What share of S replaced by Se puts the mean nearest-neighbour distance of TiSnS4 (single layer) at 2.4798 Å? Within 0.0030 Å is good enough. We try settings one by one with PET-MAD-S 1.6 in UPET. Runs are possible at 0, 25, 50, 75 and 100 %. That's the full list.

First run: 25 %. Result: 2.4898 Å.

The value is too high. To see which way it moves, we need a second run. At 0 % it's 2.4727 Å.

0 % and 25 % are neighbours. The target of 2.4798 Å lies between their results. Neither result is within the tolerance, though. The closest is 0 %, with 2.4727 Å. A straight line between the two reaches 2.4798 Å at about 10 %.